The task is to find, among 10 crystals that contain palladium, one whose Debye temperature equals 75.1 K within 8.0 K. Calculations with SevenNet-0 in SevenNet are done one candidate at a time. The table below gives the volume per atom of each candidate, taken from earlier calculations.

| candidate | volume per atom (Å³) |
|---|---|
| Co2NiPd (Pmmm) | 12.2 |
| ZnPdPb2O6 (R3) | 13.1 |
| KPdF3 (cubic perovskite) | 16.0 |
| Pd3PtSi8 (Pm-3m) | 16.5 |
| Ag2PdSn (Pm) | 18.4 |
| La2PdPtBi2 (R3m) | 28.3 |
| PdPtTe2 (P-3m1) | 22.4 |
| Co5Pd3 (Amm2) | 12.9 |
| CsRbPdIBr5 (Imm2) | 36.9 |
| NiAg4PdSn2 (Pm) | 17.7 |

Among crystals that contain palladium, a larger volume per atom mostly goes with a lower Debye temperature. We use this to guide the search.

First, NiAg4PdSn2 is calculated. Its Debye temperature is 140.9 K.

The result lies above the target. We therefore turn to a crystal with a larger volume per atom: PdPtTe2, at 22.4 Å³. Its value is 108.6 K.

A linear estimate from the last two results points to a volume per atom near 27.3 Å³. The closest candidate left is La2PdPtBi2, with 28.3 Å³. Its value is 170.2 K.

Against expectation, La2PdPtBi2 moved away from the target. The volume per atom is a useful guide, but not a complete one. We proceed. A result above the target was obtained, so CsRbPdIBr5 was selected, having a larger volume per atom of 36.9 Å³. The calculation gave 77.8 K.

The search is complete after four runs. This is the crystal sought.